## Which of the films that contain oxygen has the wanted ionisation energy

We search 12 films that contain oxygen for an ionisation energy of 8.2 eV, allowing 0.2 eV. The candidates are calculated one after another with LDA, using GPAW.

For each candidate the mean nearest-neighbour distance is already known from earlier calculations:

```
candidate,crystal structure,film,mean nearest-neighbour distance (Å)
NaLaO2(11-20),R-3m,7.2 Å,2.2482
KScO2(11-20),R-3m,4.8 Å,2.1717
HfO2(100),P4_2/nmc,3.5 Å,1.9677
HfWO4(001),P2_1/c,7.7 Å,1.9102
Ge3S2O4(101),–,"7 Å, S at the surface",1.9424
SiSe2O6(010),P2_1/c,6.5 Å,1.7583
Hf3TiO8(001),Immm,10.0 Å,1.9612
YTaO4(010),P2/c,16.1 Å,1.9431
ZrSiO4(110),I4_1/amd,4.6 Å,1.7221
LuOF(0001),R-3m,6.2 Å,2.2055
NaCNO(11-20),R3m,3.5 Å,1.4432
HfGeO4(100),Cmmm,6.5 Å,1.8741
```

In films that contain oxygen, as earlier results show, the ionisation energy is mostly lower where the mean nearest-neighbour distance is larger. This points to which candidate to take.

1. The search starts with Ge3S2O4(101), which gives 6.4 eV.
2. Too low. A smaller mean nearest-neighbour distance should help, so the next candidate is SiSe2O6(010), with a mean nearest-neighbour distance of 1.7583 Å. It gives 7.3 eV.
3. Since the value is too low, we choose ZrSiO4(110), whose mean nearest-neighbour distance is smaller, at 1.7221 Å. Its result is 8.1 eV.

Since this result lies within the tolerance, this crystal is the one sought.